Selecting from crystals that contain thallium by maximum zone-centre phonon frequency without LO shift

The aim is to find, among 13 crystals that contain thallium, a crystal whose maximum zone-centre phonon frequency without LO shift is 1044.96 cm⁻¹ to within 30.00 cm⁻¹. Candidates are calculated one after another using SevenNet-l3i5 in SevenNet.

For all candidates, the mean atomic mass is available in advance, as follows.

```
candidate      structure  mean atomic mass (u)
Tl3IrF6            Fm-3m                    92
LiTlCo2         P6_3/mmc                    82
LiZn2Tl           I4/mmm                    86
TlNiSb2            P-4m2                   127
TlCu3O2             R-3m                    71
KNa2TlF6           Fm-3m                    40
Al2TlCuO4          P-6m2                    48
Tl3As5O9            P31m                    67
KTlCl2             P-3m1                    79
InTlSeS              R3m                   108
AlTlSiO4            P6_3                    46
InTlTeSe            Ima2                   131
Ta2NbTl3B2O12       Amm2                    64
```

For crystals that contain thallium, previous results indicate that the maximum zone-centre phonon frequency without LO shift is mostly lower where the mean atomic mass is higher. The choice of candidates is guided accordingly.

The first result, for Tl3As5O9, is 792.45 cm⁻¹. The result is too low, so a crystal with a lower mean atomic mass is taken next: AlTlSiO4, with a mean atomic mass of 46 u. It gives 1032.55 cm⁻¹. Since the value is sufficiently close to the target of 1044.96 cm⁻¹, this is the crystal that was being looked for. The search required two runs.